**Finding the biaxial strain in the (001) plane that gives KTaO3 (cubic perovskite) a desired in-plane stress**

The question here is at which biaxial strain in the (001) plane the in-plane stress of KTaO3 (cubic perovskite) reaches 8.542 GPa, within 0.900 GPa. Calculations with PBE in VASP 6.6.1 are used to answer it. Calculations are available only at the following settings: -2, -1, +1 and +2 %.

The search opens with a run at +1 %, which gives 4.375 GPa. With the result too low, we can rely on a simple physical fact: more stretching needs more tensile stress. The setting that this suggests next is +2 %, and it gives 8.248 GPa. The result lies within the tolerance of the target value, so no further runs are needed.